The task is to find the strain along [11-20] under uniaxial stress at which CdCN2 (R-3m) has a volume per atom of 13.257 Å³, to within 0.009 Å³. The calculations use r2SCAN in the unnamed code. Only the following settings are available for runs: -1.5, -0.75, 0, +0.75 and +1.5 %.

At 0 %, the starting point, the result is 13.212 Å³. The value so far is too low. Since stretching a crystal usually gives it more volume, the next setting should be +1.5 %. The run at +1.5 % gives 13.297 Å³. A straight line through the last two runs reaches the target at about +0.79 %. The nearest available setting is +0.75 %, which gives 13.255 Å³. Since this is within the tolerance, the search is finished after three runs.

Here is the full list of runs from this exercise, kept in the order of calculation.

| strain (%) | volume per atom (Å³) |
|---|---|
| 0 | 13.212 |
| 1.5 | 13.297 |
| 0.75 | 13.255 |